Finding the share of Ag replaced by Cu that gives Ag (fcc) the wanted lattice parameter a

Goal: the share of Ag replaced by Cu that brings the lattice parameter a of Ag (fcc) to 3.99 Å, within 0.02 Å. Each run is a calculation with EAM in LAMMPS. Runs are possible only at the following settings: 0, 25, 62.5, 75 and 100 %.

At 100 % the result is 3.62 Å. Only one direction is open now. The first run used the setting at the edge of the range and fell short, so the next run uses 75 %. Its result is 3.76 Å. A straight line through the last two runs reaches the target at about 34 %. The nearest available setting is 25 %, which gives 3.98 Å. The target of 3.99 Å is now met within the tolerance, so the search ends after three runs.